This entry searches 12 crystals that contain titanium for a maximum zone-centre phonon frequency without LO shift of 793.06 cm⁻¹, within 20.00 cm⁻¹. Each candidate is calculated in turn with r2SCAN in the unnamed code.

For all candidates, the mean atomic mass is known in advance. It is listed here.

```
candidate  structure  mean atomic mass (u)
TiO2            C2/m                 26.62
TiTaSi2        P-6m2                 71.25
TiNbGe          P3m1                 71.13
TiAlCuW        F-43m                 80.56
Sr6TiO8        Fm-3m                 46.77
TiNbAl2        I-4m2                 48.68
TiTaGe2       P4/mmm                 93.52
ZrTi3N2         Amm2                 43.81
SrCaTi2O6       Amm2                 31.94
HfTiO4            Cm                 48.39
TiAl2Rh        P-6m2                 51.19
Ti2InB      P6_3/mmc                 55.34
```

Earlier data on crystals that contain titanium link the mean atomic mass to the maximum zone-centre phonon frequency without LO shift. A higher mean atomic mass there mostly means a lower maximum zone-centre phonon frequency without LO shift. This directs the search.

Sr6TiO8 is calculated first. It gives 548.88 cm⁻¹. Below the target. The search turns to SrCaTi2O6, whose mean atomic mass is 31.94 u, a lower value. Its result is 788.00 cm⁻¹. This crystal is the one sought. The search ends.